## Thickness of a film with (001) faces as a handle on the electron affinity of TiO2 (I4_1/amd)

At which thickness of a film with (001) faces does the electron affinity of TiO2 (I4_1/amd) reach 5.158 eV, to within 0.010 eV? We answer this with LDA calculations in Quantum ESPRESSO. The crystal structures were relaxed beforehand with PBEsol. The set of possible settings is limited to 4.8, 7.2, 9.6 and 12 Å.

We start at 7.2 Å and obtain 5.051 eV.

This is too low, and one run does not tell us which way to go. A second run at 9.6 Å gives 5.134 eV.

The step helped but did not go far enough. At 12 Å, further along, the result is 5.164 eV.

This is within the tolerance, so the search ends here.